Which of 11 crystals of space group R-3m reaches a volume per atom of 10.156 Å³, within 0.700 Å³? To answer this, I computed the volume per atom of one candidate at a time with LDA in Quantum ESPRESSO 7.5.

For all candidates the mean atomic mass is available beforehand. I list it in the following table.

| candidate | mean atomic mass (u) |
|---|---|
| NiPd | 82.56 |
| Ti2CN | 30.44 |
| YTlTe2 | 137.12 |
| YTlS2 | 89.35 |
| BaSrO2 | 64.24 |
| ScGaN2 | 35.67 |
| Ir | 192.22 |
| MgAg | 66.09 |
| Sn3Pb4Se7 | 124.12 |
| LiAlO2 | 16.48 |
| YTlSe2 | 112.81 |

The choice of candidates was guided by earlier results for crystals of space group R-3m, in which a higher mean atomic mass was mostly accompanied by a larger volume per atom.

The search opened with BaSrO2, which yielded 18.213 Å³.

Since the result is above the target, the next candidate was Ti2CN, with a lower mean atomic mass of 30.44 u. This gave 9.381 Å³.

Drawing a straight line through the two most recent points, I expect the target at a mean atomic mass of roughly 33.41 u. I therefore calculated ScGaN2, whose mean atomic mass of 35.67 u is the closest left, and obtained 10.016 Å³.

The crystal thus meets the criterion, and the search was complete after three runs.